Calculations with PBE+D3(BJ) in VASP 6.6.1 are used to determine the biaxial strain in the (001) plane at which W3MoSe8 (Imm2) has a band gap of 0.788 eV, to within 0.006 eV. No settings other than -1, -0.5, 0, +0.5 and +1 % were considered in the runs.

The first run, at −1 %, gives 0.770 eV.

With the extreme setting already giving too low a value, the search can only proceed in one direction. The next run therefore uses 0 %, and the value it gives is 0.824 eV.

A linear estimate from the last two results places the target near −0.67 %. We therefore run at −0.5 %, the closest available setting, and obtain 0.800 eV.

Between the adjacent settings −1 % and −0.5 %, the results enclose the target of 0.788 eV, but each lies outside the tolerance, so no setting qualifies. The closest result, 0.800 eV, comes from −0.5 %. A linear estimate puts the crossing at about −0.70 %.